The question here is what share of Cl replaced by Br brings the refractive index of Rb2SnCl6 (Fm-3m) to 1.68, within 0.01. Runs with PBE in the unnamed code are used to find it. The settings covered by the runs are 0, 16.7, 50, 83.3 and 100 %. No other settings can be checked with this data.

Starting at 100 %, the calculation gives 1.81. The first run used a setting at one end of the available range, and its value came out too high. Only settings on one side of it remain, so the next run uses 50 %. It gives 1.73. Drawing a straight line through the last two results puts the target near 19 %. The closest setting that can be used is 16.7 %, and it gives 1.68. That lies close enough to the target of 1.68, so no further runs are needed.